## Finding a target density among crystals of space group C2/m that contain carbon

This memo tracks a search through 12 crystals of space group C2/m that contain carbon for a density of 14.17 g/cm³, within 0.40 g/cm³. Each candidate is run separately with rev-vdW-DF2 in CP2K 2026.2.

Here is the known mean atomic mass for every candidate.

```json
[
  {"candidate": "Ta3NbC2", "mean atomic mass (u)": 110},
  {"candidate": "Hf4Ta3C7", "mean atomic mass (u)": 96},
  {"candidate": "Hf2TaNb2C5", "mean atomic mass (u)": 78},
  {"candidate": "HfTa3C2", "mean atomic mass (u)": 124},
  {"candidate": "Hf4Nb3C7", "mean atomic mass (u)": 77},
  {"candidate": "Hf2TaW2C5", "mean atomic mass (u)": 97},
  {"candidate": "Hf4Ta2NbC7", "mean atomic mass (u)": 89},
  {"candidate": "Ca2CdC3N6", "mean atomic mass (u)": 26},
  {"candidate": "Ti2Ta2Nb2C3", "mean atomic mass (u)": 75},
  {"candidate": "TiTa3C2", "mean atomic mass (u)": 102},
  {"candidate": "ZrTa3C2", "mean atomic mass (u)": 110},
  {"candidate": "CaCd2C3N6", "mean atomic mass (u)": 32}
]
```

For crystals of space group C2/m that contain carbon, earlier results point to a trend: the mean atomic mass and the density mostly rise together. So a higher mean atomic mass suggests a higher density, and we pick accordingly.

Our first run is on ZrTa3C2, which gives 12.66 g/cm³. Below target, so on to HfTa3C2, where the mean atomic mass is higher (124 u). It gives 14.49 g/cm³. This is the crystal we were looking for, so the search stops after two runs.